The goal is a shear modulus of 50.14 GPa, within 3.00 GPa, found among 11 crystals of space group Fmm2. The shear modulus of each candidate is calculated in turn with PET-OMat-S in UPET.

We have the volume per atom for all candidates from earlier calculations. They are listed here.

```
candidate      volume per atom (Å³)
TiTaAl9Mo                      15.6
Al2Ga2Sb3As                    28.4
Zn2Cd2Se3S                     25.7
Mg6SbAs2P                      24.9
In2CdSnAs2P2                   27.9
ZrTa3Si2                       16.9
W5Si9Sn                        14.3
AlGa3Sb2P2                     25.2
Si3Ge                          22.3
Ga4In4SbAs5P2                  26.6
CoNi2Cu3Rh2                    12.2
```

For crystals of space group Fmm2, the volume per atom and the shear modulus have mostly moved in opposite directions in earlier results. So we pick candidates with that in mind.

First up is W5Si9Sn, with a shear modulus of 142.92 GPa. Since the result is too high, we turn to In2CdSnAs2P2, which has a larger volume per atom (27.9 Å³). It gives 27.31 GPa. Drawing a straight line through the last two results, the target should lie near a volume per atom of 25.2 Å³. The closest remaining candidate is AlGa3Sb2P2 (25.2 Å³), which gave 35.51 GPa. By a linear estimate, the target needs a volume per atom of about 20.4 Å³. Among the remaining crystals, Si3Ge is closest at 22.3 Å³. Its result is 36.73 GPa. The result is too low. We move to ZrTa3Si2, whose volume per atom is smaller at 16.9 Å³, and get 106.06 GPa. The search stops here without a match. Going by the results so far and the rule behind the search, the crystal we want should have a volume per atom between 16.9 Å³ and 22.3 Å³, but none of the untried candidates falls in that range. The closest result was for Si3Ge, at 36.73 GPa.